I search for the strain along [111] under uniaxial stress that brings the density of HgTe (zinc blende) to 8.029 g/cm³ ± 0.005 g/cm³, calculating with HSEsol in VASP. Runs are available at -1, 0, +1 and +2 % and at no other settings.

The first run, at 0 %, gives 8.001 g/cm³. Result so far: too low. It is known that stretching a crystal usually lowers its density, which points to -1 %. That run gives 8.030 g/cm³. The value is close enough to 8.029 g/cm³, so I end the search after two runs.